For ZnHgSeS (R3m), the biaxial strain in the (0001) plane is varied until the volume per atom is within 0.1 Å³ of 24.2 Å³. All runs use Stillinger-Weber in LAMMPS 22 Jul 2025. The data set contains runs at -3, -1.5, 0, +1.5 and +3 % and at no other settings.

Run 1: 0 %, result 23.8 Å³.

+3 % is chosen next. The value so far is too low, and stretching a crystal usually gives it more volume. The run with +3 % gives 24.6 Å³.

From the last two points, a straight line predicts the target at about +1.5 %. Running at +1.5 %, the nearest available value, gives 24.2 Å³.

With 24.2 Å³ at +1.5 %, the target of 24.2 Å³ is met after three runs.

Each run is given below, in the sequence in which it was carried out.

| strain (%) | volume per atom (Å³) |
|---|---|
| 0 | 23.8 |
| 3 | 24.6 |
| 1.5 | 24.2 |